Finding a crystal with a chosen band gap among crystals that contain potassium

Among 13 crystals that contain potassium, we are looking for one whose band gap is 2.55 eV, to within 0.20 eV. Each candidate is calculated in turn with r2SCAN+rVV10 in VASP. The structures used here come from an earlier relaxation with PBEsol. We already know the mean atomic mass of all candidates, as the following table shows.

```
candidate                 mean atomic mass (u)
K2TeBr3Cl3 (R3m)                          61.3
KAgF3 (cubic perovskite)                  40.8
K3Li3AsP (R3m)                            30.5
KYS2 (R-3m)                               48.0
KZnSb (P6_3mc)                            75.4
K2NaN9 (C2/m)                             18.9
KMgSb (P6_3mc)                            61.7
KInS2 (R-3m)                              54.5
KF (rock salt)                            29.0
K2CaC2O6 (R-3m)                           21.7
KTeCN (Pbcm)                              48.2
K2MnF4 (I4/mmm)                           29.9
KNaGa2O4 (P1)                             33.2
```

For crystals that contain potassium, earlier results point to an opposite trend: a higher mean atomic mass mostly means a smaller band gap. That trend guides our choice.

We begin with KMgSb, which gives 0.94 eV. The value lies below the target, so we turn to KYS2, whose mean atomic mass of 48.0 u is lower. It comes out at 2.66 eV. This crystal matches the target of 2.55 eV, so the search ends after two runs.